Which of 13 crystals with the Heusler structure reaches a linear thermal expansion coefficient at 300 K of 10.7 ×10⁻⁶/K, within 0.4 ×10⁻⁶/K? We answer this with PET-OMAD-S in UPET 0.3.1, calculating one candidate at a time.

The following table lists the Debye temperature for each candidate, taken from earlier calculations.

```
candidate,elastic Debye temperature (K)
LiCo2Ge,538
ZrAlNi2,320
LuZrRu2,316
TaInNi2,293
LiIn2Pt,212
YInAg2,213
Al2NiMo,390
TiAlRu2,470
YPd2Sn,216
LuNi2Sn,267
ScInCu2,328
ScGaPd2,238
YInAu2,178
```

This trend holds for crystals with the Heusler structure in earlier results: as the Debye temperature gets higher, the linear thermal expansion coefficient at 300 K mostly gets smaller. It guides which candidate comes next. The search begins with ScInCu2, which gives 16.7 ×10⁻⁶/K. That is too high, so the next candidate has a higher Debye temperature: LiCo2Ge, at 538 K. It gives 10.8 ×10⁻⁶/K. This meets the target: LiCo2Ge gives 10.8 ×10⁻⁶/K.